Which biaxial strain in the (11-20) plane brings the mean nearest-neighbour distance of ScZnInO4 (R3m) to 2.072 Å? We accept results within 0.001 Å. Each run is done with MACE at the MACE-MPA-0 level. Only the settings 0, +0.75, +1.5 and +2.25 % are available for runs.

The search begins at 0 %, with a result of 2.057 Å. So far the result is too low. From physics, stretching a crystal usually moves its atoms apart. The next setting is chosen on the side this points to. +0.75 % gives 2.062 Å.

A straight line through the last two runs reaches the target at about +2.25 %. The nearest available setting is +2.25 %, which gives 2.072 Å. That is close enough to 2.072 Å. We stop after three runs.